Finding the biaxial strain in the (110) plane that gives CaHg (CsCl type) the wanted density

Question: which biaxial strain in the (110) plane brings the density of CaHg (CsCl type) to 7.303 g/cm³, within 0.020 g/cm³? We use PET-MAD-S 1.6 calculations in UPET to find out. Only the settings 0, +1, +2 and +3 % can be used for the runs.

We start at 0 %. The result is 7.518 g/cm³.

The value so far is too high. Since stretching a crystal usually lowers its density, we move to +1 %. It gives 7.407 g/cm³.

A linear estimate from the last two runs gives about +1.9 %. The nearest setting available is +2 %. There we get 7.306 g/cm³.

The result is within the tolerance. The search is done.

Here are all the runs, listed in the order in which they were done.

\begin{tabular}{lr}
\hline
strain (\%) & density (g/cm³) \\
\hline
0 & 7.518 \\
1 & 7.407 \\
2 & 7.306 \\
\hline
\end{tabular}